**Search among crystals that contain sulfur by band gap**

Sought is the one among 8 crystals that contain sulfur whose band gap equals 1.817 eV within 0.090 eV. Each candidate is calculated in turn with HSE06+D3(BJ) using VASP 6.6.1. Structural relaxation preceded the calculations and was done with LDA.

The mean atomic mass, already known, is listed for each candidate below.

| candidate | mean atomic mass (u) |
|---|---|
| Ca2TeS (P-6m2) | 60 |
| Mg2TeS (P3m1) | 52 |
| Mg2Hg2Te2SeS (Pmm2) | 102 |
| Cd2Hg2Te2SeS (Pmm2) | 124 |
| ZnS (R3m) | 49 |
| Cd2TeS (P3m1) | 96 |
| Cd8SeS7 (P3m1) | 75 |
| Zn2TeS (P3m1) | 73 |

Among crystals that contain sulfur, a higher mean atomic mass has mostly gone with a smaller band gap in earlier results, and the search uses this as a guide.

The search begins with Ca2TeS, which gives 3.182 eV.

For Mg2Hg2Te2SeS, chosen for its higher mean atomic mass of 102 u after a result that was too high, the calculation gives 1.331 eV.

Next is Cd2TeS, with a mean atomic mass of 96 u, closest among the remaining candidates to the estimate of 91 u from a straight line through the last two results. It gives 0.984 eV.

The result for Cd2TeS moved away from the target, against the rule of thumb, so the mean atomic mass is not all that counts. The search continues. The next candidate, Cd8SeS7, has a lower mean atomic mass (75 u), as the last result was too low. It gives 1.877 eV.

With this crystal found, the search is complete after four runs.